# Finding the biaxial strain in the (001) plane that gives MnCuO2 (P-1) the volume per atom we want

For MnCuO2 (P-1), we look for the biaxial strain in the (001) plane that brings the volume per atom to 12.504 Å³, within 0.040 Å³. Each run uses SevenNet-0 in SevenNet. We can only run calculations at -2, -1, 0, +1 and +2 %, so those are the settings we have to work with.

Running first at 0 %, we get 12.157 Å³.

Right now we are too low. Here the physics helps: stretching a crystal usually gives it more volume. That points us to +1 %, which gives 12.337 Å³.

We take a linear estimate through the last two runs: about +1.9 %. The nearest available setting, +2 %, gives 12.520 Å³.

That falls inside the tolerance around the target, and we are done after three runs.